# Selecting by longitudinal speed of sound from a set of crystals of four elements

Problem: among 14 crystals of four elements, find one with a longitudinal speed of sound within 0.100 km/s of 6.323 km/s. Method: PET-OMat-S, in UPET 0.3.1, calculating one candidate after another.

Before the search, we gather the volume per atom of each candidate from earlier calculations into a table.

| candidate | volume per atom (Å³) |
|---|---|
| Mg2Co3Ni3C2 (Pmmm) | 10.85 |
| MgCdHgO3 (Cmc2_1) | 15.76 |
| Mn3PtIrMo3 (Pm) | 13.64 |
| Mn3Co2RuGe6 (Cmmm) | 14.99 |
| FeCoNi4Pt3 (Cm) | 12.64 |
| Zn3HgSe2S2 (Cm) | 23.49 |
| Hf2VCN2 (Imm2) | 11.09 |
| La2TiGaO6 (P4/mmm) | 12.23 |
| GaInBP3 (Imm2) | 19.01 |
| HfTiSiGe (Pm) | 16.74 |
| CrCoIrPb (F-43m) | 15.66 |
| Ba2MnTeO6 (Fm-3m) | 14.49 |
| W2SiGeO8 (Cmm2) | 10.55 |
| VGaSiC (P3m1) | 15.07 |

Among crystals of four elements, a larger volume per atom mostly goes with a lower longitudinal speed of sound, according to earlier results. This helps us choose the next candidate. Our first choice is VGaSiC, which gives 5.435 km/s. Since the value is too low, we look for a smaller volume per atom. FeCoNi4Pt3, at 12.64 Å³, gives 4.168 km/s. The result for FeCoNi4Pt3 moved away from the target, against the rule of thumb. So the volume per atom is not all that counts, and we continue. We are below the target, so we move to W2SiGeO8, with a smaller volume per atom of 10.55 Å³. Its result is 6.880 km/s. From a straight line through the last two results we estimate a volume per atom of 10.98 Å³. The nearest candidate left is Hf2VCN2, with 11.09 Å³, giving 6.295 km/s. This is the crystal we were looking for, so the search ends after four runs.